## Determination of the strain along [001] under uniaxial stress at which LaAlO3 (I4/mcm) attains a specified minimum direct gap

The strain along [001] under uniaxial stress at which the minimum direct gap of LaAlO3 (I4/mcm) reaches 3.569 eV, within 0.010 eV, is sought. It is determined by calculations with TPSS in VASP 6.6.1. Structural relaxation was carried out in advance with PBE. No settings other than 0, +1, +2 and +3 % are available for runs.

At 0 %, a value of 3.666 eV is obtained. At the outermost setting used in the first run, the value came out too high, which leaves only the settings on one side. Of these, +2 % is taken next and gives 3.475 eV.

From a straight line through the two latest points, the target is expected at about +1.0 %. A run at +1 %, the nearest possible setting, gives 3.568 eV. The tolerance is met, and no further runs are needed. In all, three runs were made.